In this example, the question is at which pressure the volume per atom of ScAlGa2N4 (P3m1) reaches 11.476 Å³, within 0.090 Å³. To answer it, we run calculations with PBE in VASP 6.6.1. You cannot pick any value you like here. Runs are possible at 0, 4, 8 and 16 GPa, and at no other settings.

At 0 GPa, the first run comes out at 12.190 Å³. So far the value is too high. Since pressure lowers the volume per atom, the next setting should lie on the side this points to, so we try 8 GPa. It gives 11.656 Å³. That moved toward the target but fell short. The next run is at 16 GPa, further along, and gives 11.222 Å³. Since 8 GPa and 16 GPa are neighbouring settings and their results lie on opposite sides of 11.476 Å³, there is nothing in between to try, and neither result is within the tolerance. The best we can report is 8 GPa, with 11.656 Å³. Linear interpolation between the two gives about 11.3 GPa as the point where the target would be reached.